**Search over biaxial strain in the (0001) plane for the effective hole mass of WSe2 (P6_3/mmc)**

Search over biaxial strain in the (0001) plane for WSe2 (P6_3/mmc). Goal: effective hole mass = 0.737 mₑ within 0.007 mₑ. Runs: GFN1-xTB, tblite 0.8.0. Runs are available only at -1, -0.5, 0, +0.5 and +1 %.

The first calculation, at 0 %, gives 0.770 mₑ. Value too high. Probe at -1 % to find the direction: 0.844 mₑ.

From a linear fit to the last two runs, target near +0.45 %. Closest setting +0.5 % gives 0.739 mₑ. That meets the tolerance. No further runs needed.